# Finding the biaxial strain in the (001) plane that gives CdHgSeS (Pmm2) a wanted mean nearest-neighbour distance

Question: at what biaxial strain in the (001) plane is the mean nearest-neighbour distance of CdHgSeS (Pmm2) equal to 2.5949 Å, within 0.0020 Å? Method: Stillinger-Weber calculations with LAMMPS 22 Jul 2025. Keep in mind that runs can be done at 0, +1.2, +2.4 and +3.6 % and nowhere in between.

We start at 0 % and get 2.5600 Å. The current value is too low. Since stretching a crystal usually moves its atoms apart, we choose +1.2 %, and the result is 2.5720 Å. From the last two runs, a linear estimate puts the target at about +3.5 %. At +3.6 %, the nearest available setting, the result is 2.5945 Å. That is close enough to 2.5949 Å, so we stop.